Search for the biaxial strain in the (0001) plane that brings the volume per atom of TiSi2C3 (P3m1) to 10.95 Å³, within 0.03 Å³. The values are calculated with PBEsol in GPAW. Only the following settings are available: -1.5, -0.75, 0, +0.75 and +1.5 %.

The search begins at 0 %, with a result of 11.21 Å³.

Because stretching a crystal usually gives it more volume and the current value is too high, the next setting to try is -1.5 %. This yields 10.95 Å³. The result is close enough to the target 10.95 Å³. No further run is needed.